We ask at which pressure the maximum zone-centre phonon frequency without LO shift of SiGe (P3m1) reaches 504 cm⁻¹, within 1 cm⁻¹, and answer with PBEsol calculations in GPAW. We restrict the search to 0, 1, 2 and 4 GPa, since these are the only settings at which a run is possible.

We begin at 0 GPa, which gives 478 cm⁻¹. Our first choice is the setting at one end of the range, and the result is too low. Only one side is left to search. We continue with 2 GPa, which gives 492 cm⁻¹.

A linear estimate from the last two runs points to about 3.7 GPa. We run at 4 GPa, the closest setting we have, and get 504 cm⁻¹. That value lies close enough to the target, 504 cm⁻¹, and we stop after three runs.